Here we search 13 crystals that contain carbon for one whose density comes to 9.846 g/cm³ within 0.300 g/cm³. Calculations with PET-OMat-S in UPET are run for one candidate at a time. We do not need to calculate the mean atomic mass, because it is already known for all candidates, and the table lists it.

```
candidate    structure  mean atomic mass (u)
Ti4Cr2CN         P-3m1                    40
MgV2C2            P4mm                    30
Hg4CBr4         I4/mmm                   126
CdHg2C3N6         C2/m                    53
ZnSnTeC     I2_12_12_1                    81
HfSi5C6           P3m1                    33
HfTaCN          P4/mmm                    96
TiVC2            P-6m2                    31
HfVWC3            P3m1                    75
ZrSi5Ge4C2          Cm                    46
Hf2TiCN2         P-3m1                    74
Zr3C2         P6_3/mmc                    60
Ta3V2CrC6          P-6                    64
```

To choose among the candidates, we relied on a trend seen in earlier results for crystals that contain carbon: a higher mean atomic mass mostly goes with a higher density.

The calculation for HfTaCN, the first candidate, gives 13.973 g/cm³.

That lies above the target, so we move to Zr3C2, which has a lower mean atomic mass of 60 u. The calculation gives 6.181 g/cm³.

If the result changes linearly with the mean atomic mass through the last two points, the target lies at about 77 u. We therefore take HfVWC3, whose mean atomic mass of 75 u is the closest left, and get 11.681 g/cm³.

Drawing a straight line through the last two results, we expect the target near a mean atomic mass of 70 u. The closest remaining candidate is Hf2TiCN2 (74 u), which yields 10.882 g/cm³.

This is too high, so we next take a crystal with a lower mean atomic mass: Ta3V2CrC6, whose mean atomic mass is 64 u. It gives 9.771 g/cm³.

This crystal fulfils the target of 9.846 g/cm³. It is the one we were looking for, found after five runs.